Calculations with VASP 6.6.1, using PBE, are employed to determine the pressure at which the mean nearest-neighbour distance of HfWSe5 (I4mm) equals 2.4052 Å to within 0.0020 Å. Calculations are, however, available only at 0, 1, 2 and 3 GPa, so the answer must be drawn from these settings alone.

Starting at 0 GPa, one obtains 2.4205 Å. Because pressure usually brings the atoms closer together, a value that is too high indicates which side of the range to explore. The next run, at 2 GPa, yields 2.3923 Å.

Drawing a straight line through the two most recent results, one expects the target at roughly 1.1 GPa. At 1 GPa, the nearest available setting, the value is 2.4058 Å. This falls within the tolerance, and the search concludes after three runs.